## Looking through crystals of space group I-4m2 that contain arsenic for a set minimum optical phonon frequency

The task is to find, among 8 crystals of space group I-4m2 that contain arsenic, one with a minimum optical phonon frequency of 57 cm⁻¹, give or take 1 cm⁻¹. Each candidate is calculated in turn with MACE-MPA-0 in MACE 0.3.16.

The following table lists the known mean atomic mass of each candidate:

| candidate | mean atomic mass (u) |
|---|---|
| AlGa4As4P | 64 |
| In5As4P | 90 |
| Ga2BSbAs2 | 70 |
| GaIn2SbAs2 | 95 |
| Al5As4P | 47 |
| Ga5As4P | 68 |
| Ga5AsP2N2 | 51 |
| BaCoPtAs2 | 108 |

For crystals of space group I-4m2 that contain arsenic, the mean atomic mass and the minimum optical phonon frequency tend to move in opposite directions. Earlier results show that a higher mean atomic mass mostly means a lower minimum optical phonon frequency. The search follows that hint. The first candidate is Al5As4P. Its minimum optical phonon frequency comes out at 77 cm⁻¹. This is above the target. A candidate with a higher mean atomic mass should help, and In5As4P has one, at 90 u. Its result is 45 cm⁻¹. Drawing a straight line through the last two results suggests a mean atomic mass of about 74 u. Next is Ga2BSbAs2, which comes nearest with 70 u. It returns 57 cm⁻¹. That result is close enough to the target of 57 cm⁻¹. The search ends with this crystal.